## Finding the thickness of a film with (110) faces that gives AlCu (P4/mmm) a target work function

We determine the thickness of a film with (110) faces at which AlCu (P4/mmm) has a work function of 4.319 eV. The tolerance is 0.006 eV. Calculations use PBE as implemented in GPAW. Structural relaxation preceded these calculations and used PBEsol. Calculations are available only at 5.9, 7.9, 9.8 and 11.8 Å.

At 11.8 Å, the first calculation yields 4.452 eV. Starting from the end of the range gives a value that exceeds the target. All remaining settings lie on one side. The next choice is 9.8 Å, giving 4.444 eV. The change moved toward the target but fell short. The next run goes further, to 5.9 Å. This yields 4.322 eV. With this result inside the tolerance, the search stops.